The question is which biaxial strain in the (001) plane brings the density of BP (zinc blende) to 2.89 g/cm³, within 0.01 g/cm³. It is answered by PBEsol calculations carried out with GPAW. Runs are available at -2.4, -1.2, 0, +1.2 and +2.4 % and at no intermediate or further settings.

Starting at 0 %, the calculated value is 3.00 g/cm³. It is known that stretching a crystal usually lowers its density. With the current value too high, this points to +1.2 % as the next setting. The run gave 2.95 g/cm³. The straight line through the two most recent results crosses the target at about +2.6 %. At +2.4 %, the nearest setting available, the result is 2.89 g/cm³. Since this is close enough to 2.89 g/cm³, the search is complete.